Searching among crystals that contain bismuth for a given mean nearest-neighbour distance

This section seeks, among 12 crystals that contain bismuth, a crystal whose mean nearest-neighbour distance equals 2.4262 Å to within 0.0400 Å, with each candidate calculated in turn using r2SCAN+rVV10 as implemented in the unnamed plane-wave code. For all candidates the mean atomic mass is known in advance, as the following table shows.

```
candidate      structure  mean atomic mass (u)
Bi4Te3              R-3m                174.10
Sr2NbBiO6           Amm2                 57.31
Li2BiSbO6             R3                 44.06
Mg2Bi2Te5          P-3m1                122.73
Ba2Bi2Te5          P-3m1                147.85
Bi3SbTe6              Pm                151.43
Ca2NbBiO6           Amm2                 47.80
BaSr5GaBiO2       P4/mmm                 88.61
Ba2NbBiO6           Amm2                 67.25
Bi2Sb2Te3S3           Pm                114.05
Al3In3Bi3AsP2         Cm                 99.10
Y3BiSe2O4           Amm2                 69.76
```

For crystals that contain bismuth, earlier results indicate that a higher mean atomic mass mostly comes with a larger mean nearest-neighbour distance. This relation is used to direct the search.

1. The first crystal calculated is Al3In3Bi3AsP2, which gives 2.5183 Å.
2. The result lies above the target, so the next candidate should have a lower mean atomic mass. This is BaSr5GaBiO2, whose mean atomic mass is 88.61 u, and it yields 2.7678 Å.
3. This result for BaSr5GaBiO2 departs from the expected trend and moves away from the target, a sign that other factors besides the mean atomic mass play a part. The search is therefore continued. Because the value exceeds the target, Sr2NbBiO6 is tried next, since its mean atomic mass of 57.31 u is lower. It returns 2.0241 Å.
4. Drawing a straight line through the two most recent results places the target near a mean atomic mass of 74.23 u, so Y3BiSe2O4, the closest of those left at 69.76 u, is calculated next and yields 2.4243 Å.

This crystal is therefore the one that was sought, and the search ends here.